### Locating a crystal with a chosen effective electron mass among crystals that contain oxygen

Aim of this experiment: find, among 10 crystals that contain oxygen, one with an effective electron mass of 0.35 mₑ (tolerance 0.03 mₑ). Method: PBEsol in FLEUR MaX-R8.1, one candidate after the other.

Earlier calculations already give the band gap for every candidate. These values are collected in the following table.

<table>
<tr><th>candidate</th><th>structure</th><th>band gap (eV)</th></tr>
<tr><td>Mg4ZnCdO6</td><td>P-3m1</td><td>2.21</td></tr>
<tr><td>ZrGe2SnO8</td><td>Cmmm</td><td>1.79</td></tr>
<tr><td>Sr4As2O</td><td>I4/mmm</td><td>1.09</td></tr>
<tr><td>LuYMgO4</td><td>I4mm</td><td>3.18</td></tr>
<tr><td>BaZr2PbO6</td><td>Pmm2</td><td>3.35</td></tr>
<tr><td>Zr2HfTiO8</td><td>C2/m</td><td>2.51</td></tr>
<tr><td>Li3SbO4</td><td>I4/mmm</td><td>1.91</td></tr>
<tr><td>K3AuO</td><td>Pm-3m</td><td>0.46</td></tr>
<tr><td>BaZrAl2O6</td><td>R32</td><td>3.08</td></tr>
<tr><td>MgTiBi2O6</td><td>R-3</td><td>2.48</td></tr>
</table>

Earlier results for crystals that contain oxygen show that those with a larger band gap mostly have a larger effective electron mass. This guides the choice of the next candidate.

Run 1: BaZrAl2O6, which gives 1.10 mₑ. Since we are above the target, we move to a smaller band gap. K3AuO, at 0.46 eV, gives 0.34 mₑ. This crystal is therefore the one we were looking for, and the search ends after two runs.